# Which biaxial strain in the (110) plane brings Au2Pb (cubic Laves) to the set volume per atom

The question is at which biaxial strain in the (110) plane the volume per atom of Au2Pb (cubic Laves) comes to 22.788 Å³, within 0.050 Å³. It is settled by SevenNet-0 calculations run in SevenNet. We can run at 0, +1.2, +2.4 and +3.6 %, nothing in between.

At 0 % the result is 22.277 Å³. Stretching a crystal usually gives it more volume. With the current value too low, that points to +2.4 %, which gives 22.642 Å³. By a straight line through the last two points, the target lies at about +3.4 %. The run at +3.6 %, the closest setting available, gives 22.887 Å³. The target of 22.788 Å³ is bracketed by +2.4 % and +3.6 %, adjacent settings whose results both fall outside the tolerance. The nearer one is +3.6 % (22.887 Å³). By straight-line interpolation the target would be reached at about +3.1 %.